### How the strain along [100] under uniaxial stress can be chosen to give CdZnS2 (P-4m2) a set minimum direct gap

We now ask at which strain along [100] under uniaxial stress the minimum direct gap of CdZnS2 (P-4m2) reaches 1.21 eV, to within 0.01 eV, and we answer this with calculations using PBE in VASP 6.6.1. We should keep in mind that runs are possible only at -4.5, -3, -1.5 and 0 %.

At 0 %, the first calculation gives a value of 1.36 eV. The first run was made at one end of the range of settings, and its value came out too high. Only settings on one side of it are left to try, so we turn next to −1.5 %, which gives 1.32 eV. By a linear estimate from the last two runs, the target should lie at about −5.6 %. The run at −4.5 %, the nearest setting available, gives 1.21 eV. This meets the target of 1.21 eV within the tolerance, which brings the search to an end.

To summarise the procedure, the table lists every run described so far, in the sequence in which it was performed.

| strain (%) | minimum direct gap (eV) |
|---|---|
| 0 | 1.36 |
| −1.5 | 1.32 |
| −4.5 | 1.21 |